### Finding the thickness of a hydrogen-capped film with (110) faces that gives GeSn (zinc blende) the minimum direct gap I want

The question is at which thickness of a hydrogen-capped film with (110) faces the minimum direct gap of GeSn (zinc blende) reaches 1.637 eV, within 0.070 eV, and PW91 calculations in VASP are used to find it. The crystal structures were relaxed beforehand with PBE. The choice is restricted to 4.4, 6.6, 8.8 and 11 Å, since those are the only settings at which runs can be made.

Starting at 11 Å, the calculation yields 0.296 eV. The first run used the setting at the very end of the range, and its result was too low, so the search continued with the settings on the only side left, beginning with 6.6 Å. It gave 0.953 eV.

Continuing in the same direction to 4.4 Å, since the previous step did not go far enough, gives 1.661 eV. That falls within the tolerance, so no further runs are needed.